For CrMoC2 (R-3m), we look for the biaxial strain in the (0001) plane that brings the volume per atom to 9.422 Å³, allowing a deviation of 0.020 Å³, and we do so by running PBE calculations in VASP. In answering this, we are restricted to the settings at which a run can be made, namely -2, -1, 0, +1 and +2 %.

The search opens with a run at 0 %, which gives 9.612 Å³. So far the result is too high. Physics tells us that stretching a crystal usually gives it more volume, and following that hint we move to -2 %, where the value comes out at 9.423 Å³. The target is met at -2 % with 9.423 Å³, and the search has taken two runs.